For HfTiC2 (P4/mmm), which thickness of a film with (110) faces gives a surface energy of 1.886 J/m², within 0.006 J/m²? Each run is a PBEsol calculation in VASP 6.6.1. The set of possible settings is fixed. It consists of 4.5, 6.7, 8.9 and 11.2 Å.

The search begins at 11.2 Å, with a result of 1.836 J/m². The first run used a setting at one end of the range. Its result was too low. Only settings on one side remain. The next run uses 6.7 Å and gives 1.889 J/m². That meets the tolerance, and the search stops after two runs.